I wanted to know at which biaxial strain in the (0001) plane the mean nearest-neighbour distance of MoSnSe2S2 (P3m1) would come to 2.539 Å, within 0.001 Å. This was worked out with LDA calculations in CP2K 2026.2. Because runs were possible at -0.8, 0, +0.8 and +1.6 % only, the search was restricted to this set of settings.

I started at 0 %, which gave 2.533 Å. At this point the value was too low. From physics, stretching a crystal usually moves its atoms apart. Following this, +0.8 % was run next and gave 2.539 Å. The result was within the tolerance, and the search ended here after two runs.